# Search among crystals that contain zirconium for a specified minimum direct gap

Which of 12 crystals that contain zirconium has a minimum direct gap of 1.4 eV, within 0.1 eV? To answer this, candidates are calculated one after another using PBEsol in SIESTA 5.4.2.

The candidates and their formation energy, as obtained in earlier calculations, are tabulated below.

```
candidate              formation energy (eV/atom)
ZrGeO4 (P2_1/c)                           -2.4965
Sr2ZrTiO6 (I4/m)                          -3.5356
Zr2Pb3O7 (I4/mmm)                         -2.3297
CaZrSO2 (P4/mmm)                          -2.7427
ZrAlAu (half-Heusler)                     -0.5544
Zr3HfS8 (P-43m)                           -1.4963
ZrHfS4 (I4_1/a)                           -1.4766
ZrHf2SiO8 (I-4m2)                         -3.3529
Zr2HfSiO8 (I-42m)                         -3.4394
Zr2GaAuO6 (Pmm2)                          -2.2408
Zr2SiN4 (I-42d)                           -1.6765
Ca2ZrO4 (I4/mmm)                          -3.3285
```

In earlier work on crystals that contain zirconium, those with a higher formation energy were mostly found to have a smaller minimum direct gap. Candidates are picked with this in mind.

A first calculation, for ZrHf2SiO8, returns 4.1 eV.

With the value above the target, a candidate with a higher formation energy is needed, and ZrHfS4 (-1.4766 eV/atom) gives 1.0 eV.

A straight line through the two most recent results gives an estimated formation energy of -1.7187 eV/atom for the target. Zr2SiN4, whose formation energy of -1.6765 eV/atom is the nearest available, gives 1.4 eV.

This is the crystal that was sought, and the search ends here.